Using WC in SIESTA 5.4.2, the density is calculated for one candidate after another, in order to find which of 12 crystals that contain copper reaches 6.24 g/cm³ within 0.40 g/cm³.

The candidates are listed below together with their known mean atomic mass.

```
candidate,structure,mean atomic mass (u)
KCu3O2,R-3m,43.6
AlCu,CsCl type,45.3
CuAu3,Cu3Au type,163.6
Cu2O,Pn-3m,47.7
TlCuTe2,P-4m2,130.8
InCuSn2,P-3m1,103.9
TaCuRhRu,P4mm,112.1
Cu2HgGeTe4,I-42m,113.8
Cu4SiCO6,C2,32.5
Cu3Au,P-6m2,96.9
NiCu,P4/mmm,61.1
VCu3S4,P-43m,46.2
```

Among crystals that contain copper, a higher mean atomic mass has in earlier results mostly gone with a higher density, and the search is guided accordingly.

The first crystal calculated is VCu3S4, with a result of 4.05 g/cm³. The result lies below the target. The next choice is therefore NiCu, whose mean atomic mass of 61.1 u is higher. Its result is 9.40 g/cm³. The last two results suggest, by a linear estimate, a mean atomic mass of about 52.3 u. Cu2O is closest among those left, at 47.7 u. It yields 6.24 g/cm³. This lies within the tolerance, and the crystal is accordingly the one sought.